One candidate at a time, PBEsol calculations in VASP give the elastic constant C11 of 12 crystals of the Cu3Au type, with the aim of reaching 202.1 GPa within 10.0 GPa. The table below collects the mean nearest-neighbour distance of the candidates, as found in earlier calculations.

| candidate | mean nearest-neighbour distance (Å) |
|---|---|
| AlMo3 | 2.78 |
| Zn3Sb | 2.94 |
| ThSn3 | 3.32 |
| NiCu3 | 2.50 |
| LaTl3 | 3.39 |
| NbIr3 | 2.75 |
| TiPd3 | 2.73 |
| Li3Au | 2.77 |
| Mg3Al | 3.08 |
| Au3Sn | 2.97 |
| VPt3 | 2.74 |
| Cu3Ag | 2.62 |

Since earlier results for crystals of the Cu3Au type show that those with a larger mean nearest-neighbour distance mostly have a lower elastic constant C11, the mean nearest-neighbour distance of each candidate offered a guide to where its elastic constant C11 would lie. The first result is that of Au3Sn: 144.8 GPa. This is too low, so a crystal with a smaller mean nearest-neighbour distance is next: AlMo3, whose mean nearest-neighbour distance is 2.78 Å. It gives 206.7 GPa. With this, the search has found the crystal it was looking for after two runs.